**Determination of the pressure at which TiTe2 (CdI2 type) attains a prescribed volume per atom**

Calculations with PBE+D3(BJ), performed with VASP, are used to establish at which pressure the volume per atom of TiTe2 (CdI2 type) comes to 25.1 Å³ within 0.1 Å³. The settings open to calculation are restricted to 0, 1, 2 and 4 GPa.

The starting point is 1 GPa, for which 24.6 Å³ is found. The value obtained so far is too low. Since pressure lowers the volume per atom, the next run is made at 0 GPa, which gives 25.1 Å³. With this result the target of 25.1 Å³ is reached within the tolerance, and the search is ended.